A screen of crystals of two elements for a chosen linear thermal expansion coefficient at 300 K

Among 14 crystals of two elements, one with a linear thermal expansion coefficient at 300 K of 20 ×10⁻⁶/K, within 1 ×10⁻⁶/K, was searched for by calculating candidates one by one with PBEsol in VASP.

For each candidate, the table below lists the Debye temperature from earlier calculations.

| candidate | structure | elastic Debye temperature (K) |
|---|---|---|
| SrP | P-62m | 308.1 |
| TiOs | CsCl type | 439.1 |
| AlAg | I4_1/amd | 189.1 |
| SiS2 | Cc | 319.2 |
| LiPt2 | cubic Laves | 320.0 |
| CsI | rock salt | 93.2 |
| MgS | rock salt | 575.3 |
| BeRh | CsCl type | 544.6 |
| BaTe | rock salt | 175.5 |
| ScPd | CsCl type | 312.4 |
| NbW3 | Fm-3m | 369.1 |
| RbI | CsCl type | 129.6 |
| Al3Pt | Pm-3n | 343.0 |
| SrAs | P-62m | 253.3 |

For crystals of two elements, earlier results indicate that the linear thermal expansion coefficient at 300 K is mostly smaller where the Debye temperature is higher. This served as a guide in the search.

We began with LiPt2, whose linear thermal expansion coefficient at 300 K comes out as 9 ×10⁻⁶/K.

With the value below the target, we turned to AlAg, whose Debye temperature is lower at 189.1 K, giving 20 ×10⁻⁶/K.

Accordingly, this is the crystal being sought, found after two runs.